Matching a target minimum optical phonon frequency within a set of crystals of space group R3

In this exercise, we search 16 crystals of space group R3 for one with a minimum optical phonon frequency of 92.37 cm⁻¹, to within 5.00 cm⁻¹. Each candidate is calculated separately with PET-OMat-S in UPET 0.3.1. Earlier calculations give the bulk modulus of each candidate, listed in the table below.

| candidate | bulk modulus (GPa) |
|---|---|
| Si3Pb3N8 | 131.8 |
| Al5GaN6 | 188.6 |
| LaTi2SbO6 | 101.8 |
| AlFeBi2O6 | 115.7 |
| V3Al3As8 | 49.2 |
| AlFe3O6 | 196.8 |
| TiTaMn2O6 | 145.6 |
| VCr3Si4 | 177.6 |
| Co3IrSi3Ge | 201.2 |
| Co3PtSi4 | 206.7 |
| YCr2BiO6 | 147.7 |
| SrMnFeSbO6 | 116.5 |
| VCuGe2O6 | 174.8 |
| Mn4SiGe3 | 111.5 |
| Ta3MoO6 | 220.9 |
| Li2TaSbO6 | 140.6 |

We pick candidates with one trend in mind. In earlier results for crystals of space group R3, a higher bulk modulus mostly came with a higher minimum optical phonon frequency.

1. For AlFe3O6, our first candidate, the calculation gives 180.46 cm⁻¹.
2. That is too high, so the next candidate should have a lower bulk modulus: LaTi2SbO6, with 101.8 GPa. It gives 76.47 cm⁻¹.
3. From a linear estimate based on the last two runs, the target should lie at a bulk modulus near 116.3 GPa. The closest candidate left is SrMnFeSbO6, with 116.5 GPa. Its result is 92.95 cm⁻¹.

That meets the target of 92.37 cm⁻¹ within the tolerance, so this is the crystal we wanted.